## Searching crystals of space group Cm that contain phosphorus for a target minimum direct gap

Among 11 crystals of space group Cm that contain phosphorus, the aim is to find a crystal with a minimum direct gap of 1.83 eV, within 0.05 eV. The calculations use PBEsol in GPAW and treat one candidate at a time. Structural relaxation had been done earlier, with r2SCAN. The mean atomic mass of each candidate is already known and is listed below.

```
candidate  mean atomic mass (u)
Al5As4P                   46.56
Al3Ga2P5                  37.53
In4BP5                    62.50
Al5GaAs5P                 50.85
Ga5As4P                   67.93
AlIn3P4                   61.92
Ga6As5P                   68.66
GaIn3P4                   67.26
Al5InAs5P                 54.61
AlGaIn2P4                 56.28
AlGaInP3                  50.74
```

Since earlier results for crystals of space group Cm that contain phosphorus show that those with a higher mean atomic mass mostly have a smaller minimum direct gap, the mean atomic mass of each candidate offered a guide to where its minimum direct gap would lie. The first result is that of Al3Ga2P5: 2.00 eV. This is above the target, and Al5As4P is chosen next for its higher mean atomic mass of 46.56 u. It yields 1.84 eV. With this, the search has found the crystal it was looking for after two runs.